This search looks for the thickness of a film with (100) faces that brings the minimum direct gap of AlGaO3 (C2/m) to 2.721 eV, to within 0.020 eV, using PBE calculations in VASP. Only the settings 5.2, 10.4, 15.7 and 20.9 Å are supported for runs.

A first calculation at 5.2 Å gives 2.359 eV. Only settings on one side of the first run remain, since that run sat at the end of the range and fell below the target. Running 15.7 Å gives 2.665 eV.

The last step was in the right direction but short of the target. The run at 20.9 Å yields 2.730 eV. With this result inside the tolerance, the workflow finishes after three runs.